### Matching a wanted mean nearest-neighbour distance among crystals that contain bromine

There are 11 crystals that contain bromine to choose from. We want one with a mean nearest-neighbour distance of 2.9251 Å, give or take 0.0300 Å. Each candidate is calculated in turn with PBEsol in Quantum ESPRESSO. Here are the candidates with their mean atomic mass, which is already known.

```
candidate                   mean atomic mass (u)
SrLi4Se2Br2 (P4/mmm)                        48.1
LiCuBrCl (Pm)                               46.5
CsGeI2Br (Cm)                              107.8
RbCuAgBr4 (P4_2/mmc)                        82.4
TiBr2 (fluorite)                            69.2
KHgBr3 (cubic perovskite)                   95.9
NaCaBr3 (cubic perovskite)                  60.6
NaBrO3 (P2_13)                              30.2
Rb2CuSbBr6 (P-3m1)                          83.6
CsSnI2Br (Pmmm)                            117.1
CsPbBr3 (cubic perovskite)                 116.0
```

A rule of thumb guides the next pick. In earlier results for crystals that contain bromine, those with a higher mean atomic mass mostly have a larger mean nearest-neighbour distance. For TiBr2, the first candidate, the mean nearest-neighbour distance is 2.8206 Å. Too low. RbCuAgBr4 has a higher mean atomic mass, namely 82.4 u, so it comes next. It gives 2.5953 Å. This goes the wrong way. RbCuAgBr4 did not follow the trend, which shows that the mean atomic mass alone does not decide. We continue. To bring the value up, we need a higher mean atomic mass. CsGeI2Br has 107.8 u and gives 2.9330 Å. This is the crystal the search was looking for.